Exercise: at which biaxial strain in the (0001) plane does the volume per atom of W3MoSeS7 (P3m1) reach 17.356 Å³, within 0.040 Å³? We answer this with calculations using PBE+D3(BJ) in GPAW 26.7.0. Only the following settings can be computed: -1, 0, +1 and +2 %.

We start at 0 %. The result is 17.641 Å³. The value so far is too high. We know that stretching a crystal usually gives it more volume. So the next setting is -1 %, on the side this points to. It gives 17.343 Å³. This value is close enough to the target of 17.356 Å³. The search stops here.